## Finding the biaxial strain in its plane at which Ge2SeS (single layer) reaches the wanted electron affinity

Using PBEsol in Quantum ESPRESSO, we search for the biaxial strain in its plane at which the electron affinity of Ge2SeS (single layer) equals 3.545 eV within 0.008 eV. Calculations can be run at -1.2, 0, +1.2 and +2.4 % and at no other settings.

At 0 %, the first run gives 3.394 eV. The value is too low, but a single run cannot tell which way to move. At +1.2 % we get 3.447 eV. The last two runs, joined by a straight line, point to about +3.4 %. The nearest setting available is +2.4 %, which gives 3.542 eV. This is close enough to the target, and the search ends after three runs.